Target density of Ta2Co (I4/mcm): scan over share of Co replaced by Ni

The task was to find the share of Co replaced by Ni at which the density of Ta2Co (I4/mcm) reached 14.88 g/cm³, within 0.01 g/cm³. This was answered with calculations using EAM in LAMMPS 22 Jul 2025. Calculations were possible only at 0, 25, 50, 75 and 100 %, so the search was restricted to these settings.

Starting at 100 %, the calculation returned 15.09 g/cm³. The first result, obtained at the end of the available range, was too high. Only one direction was left to search, and 75 % was tried next. It gave 15.02 g/cm³. Drawing a straight line through the last two results gave about 25 % for the target. The run at 25 %, the nearest possible setting, gave 14.88 g/cm³. This was within the tolerance, and the search ended there.